The task is to find, among 9 crystals that contain antimony, a crystal with a volume per atom of 15.13 Å³ within 0.80 Å³. We calculate one candidate after another with PBEsol, using the unnamed plane-wave code. The following table gives the mean atomic mass for each candidate, which is known before the search.

| candidate | structure | mean atomic mass (u) |
|---|---|---|
| AlGaIn3Sb5 | R3m | 105.00 |
| Hf3W3Sb2 | R32 | 166.31 |
| Ga2In5Sb7 | R3m | 111.85 |
| Al2Ga4Sb3P3 | Pm | 65.92 |
| YGa2Sb2N5 | I-4m2 | 54.19 |
| FeSbO4 | Cmmm | 40.27 |
| Al2Ni12BiSb | Fmm2 | 68.06 |
| InNi2SbO6 | R3 | 45.00 |
| Co3Ag3Sb2 | P4mm | 92.99 |

For crystals that contain antimony, earlier results link a higher mean atomic mass to a larger volume per atom in most cases, and this guides the choice. The search opens with AlGaIn3Sb5, which gives 32.29 Å³. To bring the result down, we look for a crystal with a lower mean atomic mass. FeSbO4, at 40.27 u, gives 11.11 Å³. A straight line through the last two results places the target at a mean atomic mass of about 52.56 u. Of the remaining candidates, YGa2Sb2N5 comes closest (54.19 u), and it gives 15.13 Å³. YGa2Sb2N5 meets the target with 15.13 Å³, after three runs.